## Which of the crystals of space group P4/mmm has the density I want?

I had 14 crystals of space group P4/mmm and wanted one with a density of 6.6 g/cm³, give or take 0.3 g/cm³. Using PBEsol in GPAW, I calculated the density for one candidate after another.

Each candidate's mean atomic mass was available before the search:

| candidate | mean atomic mass (u) |
|---|---|
| CeHfO4 | 63.77 |
| Mg6CuAu | 50.79 |
| TaVIr2 | 154.08 |
| HgRu2Si | 107.70 |
| Ga2Cu | 67.66 |
| ScTiCu2 | 54.98 |
| CuAgCl2 | 60.58 |
| AgSbSe2 | 96.89 |
| AgSe3 | 86.20 |
| Ba2RuPbO6 | 67.89 |
| CdPbSeS | 107.66 |
| BaHfSO2 | 75.98 |
| ZnSiBi2 | 127.86 |
| LiCdHg6 | 165.36 |

Earlier results for crystals of space group P4/mmm show that those with a higher mean atomic mass mostly have a higher density, and I used this to guide my choice.

The search opens with LiCdHg6, whose density turns out to be 12.8 g/cm³.

Since the value is too high, I chose AgSbSe2, with a mean atomic mass of 96.89 u, which is lower. The result is 7.1 g/cm³.

By a straight line through the last two points, the target should lie at a mean atomic mass near 90.88 u. I chose AgSe3 (86.20 u) and got 6.7 g/cm³.

This is the crystal I was looking for, and the search ends after three runs.